Suppose we need the density of Ge3SnS4 (Pmmm) to be 4.525 g/cm³, within 0.006 g/cm³. Calculations with SevenNet-l3i5 in SevenNet 0.13.0 tell us which pressure achieves this. Calculations are available only at the following settings: 0, 0.5, 1 and 1.5 GPa.

The first run, at 1.5 GPa, gives 4.602 g/cm³. With the result too high, we can rely on a simple physical fact: pressure raises the density. The setting that this suggests next is 0.5 GPa, and it gives 4.528 g/cm³. That is close enough to the target of 4.525 g/cm³, and the search stops.